Calculations with rVV10 in the unnamed plane-wave code were used to find which of 14 crystals that contain fluorine has a density of 3.6 g/cm³, within 0.2 g/cm³. We calculated one candidate at a time. The table below gives the known mean atomic mass for each candidate.

```
candidate,structure,mean atomic mass (u)
AsH2C8SF3,P-1,17.47
GeSnF4,P2_1,44.56
SnAs2H22C16Br6F2,P-1,20.41
H2C8SNF3,P-1,13.41
CsCaLiF4,P4/mmm,36.56
AgF2,Pbca,48.62
CsLiCdF4,P4/mmm,46.89
SnH22C16Br6N2F2,P-1,17.93
AuF2,Pbca,78.32
MnSb2F12,P-1,35.10
PbF4,C2/c,56.64
CF4,C2/c,17.60
GeF4,C2/c,29.72
AsPN2F4,Cm,26.24
```

For crystals that contain fluorine, earlier results indicate that the density is mostly higher where the mean atomic mass is higher. The choice of candidates follows this trend. H2C8SNF3 was calculated first and gave a density of 1.9 g/cm³. Since the value was below the target, we chose a crystal with a higher mean atomic mass. The choice was AsPN2F4, at 26.24 u, which gave 3.0 g/cm³. Drawing a straight line through the last two results gives a mean atomic mass of about 33.24 u for the target. We chose MnSb2F12, at 35.10 u, and obtained 4.2 g/cm³. From the last two results, a linear estimate puts the target at a mean atomic mass of roughly 30.67 u. Among those left, GeF4 is nearest with 29.72 u. It yielded 3.5 g/cm³. It is therefore the crystal that was looked for. The search required four runs.